Of 10 crystals that contain lithium, we looked for one with an effective hole mass of 1.339 mₑ to within 0.070 mₑ, calculating the effective hole mass with PBEsol in VASP 6.6.1 for one candidate at a time. Structural relaxation had been done separately, with PBE. The band gap of each candidate was known from earlier calculations:

| candidate | band gap (eV) |
|---|---|
| Li4CuAgSb2 (R3m) | 0.38 |
| K5LiS6 (Amm2) | 1.27 |
| LiAgS (I4/mmm) | 1.87 |
| Li2Ag2SO (Immm) | 1.09 |
| Li4AgBr5 (I4/mmm) | 1.49 |
| Li2TaNbO6 (R-3) | 2.74 |
| LiPbIO (C2/m) | 2.34 |
| Li7AgO4 (R-3m) | 2.14 |
| Li2TaAsO6 (R3) | 2.65 |
| BaLi4N2 (I4_1/amd) | 0.67 |

In earlier results for crystals that contain lithium, the effective hole mass was mostly larger when the band gap was larger. The candidates were chosen with this in mind.

For the first candidate, Li2TaAsO6, the effective hole mass came out as 2.165 mₑ. This was too high, so the next candidate had a smaller band gap: LiAgS, at 1.87 eV. It gave 1.329 mₑ. That matched the target of 1.339 mₑ, so the search stopped after two runs.